## Which of the crystals that contain bismuth meets a set effective electron mass

We search 9 crystals that contain bismuth for one with an effective electron mass of 0.392 mₑ, within 0.010 mₑ, computing candidates one by one with LDA in GPAW 26.7.0. Prior to these calculations, each structure was relaxed using PBE+D3(BJ).

Known values of the band gap, taken from earlier calculations, are given for all candidates in the table.

| candidate | band gap (eV) |
|---|---|
| ScBiSb2Te6 (Pm) | 0.518 |
| Bi4SeS3Cl4 (Pm) | 1.547 |
| BiI3 (P-31m) | 2.010 |
| Y2Bi2Te3Se3 (Cm) | 0.875 |
| BiBr3 (P-31m) | 2.407 |
| BiSbS3 (P2_1/m) | 0.400 |
| Bi2SeSCl2 (Pmc2_1) | 1.541 |
| BiIO (P4/nmm) | 1.401 |
| BiPF10 (P-1) | 1.721 |

For crystals that contain bismuth, earlier results mostly pair a larger band gap with a larger effective electron mass. Candidates are picked with this in mind.

We start with BiPF10, which gives 1.669 mₑ. With the result too high, we turn to BiSbS3, which has a smaller band gap (0.400 eV). Result: 0.197 mₑ. A straight line through the last two results puts the target at a band gap of about 0.575 eV. Of the candidates left, ScBiSb2Te6 comes nearest with 0.518 eV, and it gives 0.387 mₑ. Here the search ends, since this is the crystal that was looked for.